**Search among crystals of three elements for a wanted effective hole mass**

This search went through 10 crystals of three elements to find one with an effective hole mass of 0.632 mₑ, within 0.020 mₑ, with the effective hole mass obtained for each candidate in turn from PW91 calculations in Quantum ESPRESSO 7.5.

The minimum direct gap of each candidate was already known from earlier calculations and is listed below.

```
candidate	structure	minimum direct gap (eV)
NbCu3Se4	P-43m	1.80
InBN2	P3m1	0.80
MgSiAs2	I-42d	1.27
MgSnAs2	I-42d	0.37
VCu3Se4	P-43m	1.17
BaLiBi	P-6m2	0.40
Zn3SeS2	P3m1	1.41
Ga2AsP	P-4m2	0.77
ScAlN2	R-3m	2.60
LuNbO4	P-4m2	2.13
```

We used a trend seen in earlier results for crystals of three elements: a larger minimum direct gap mostly went with a larger effective hole mass.

LuNbO4 was taken first, and its effective hole mass came out at 1.563 mₑ. Because the last result was too high, BaLiBi, with a smaller minimum direct gap of 0.40 eV, was calculated next and gave 0.096 mₑ. A linear estimate based on the last two results gave a minimum direct gap of about 1.03 eV. VCu3Se4, with 1.17 eV, came nearest of the candidates left and gave 0.610 mₑ. The last two results, joined by a straight line, suggested a minimum direct gap of about 1.20 eV. The next run was therefore for MgSiAs2, at 1.27 eV, and gave 0.213 mₑ. With MgSiAs2, the result moved away from the target although the rule of thumb suggested otherwise, so the minimum direct gap was not the only factor at work. The search continued. With the result too low, we chose NbCu3Se4, whose minimum direct gap of 1.80 eV was larger. Its calculation gave 0.636 mₑ. With this result close enough to 0.632 mₑ, the search among the crystals was complete.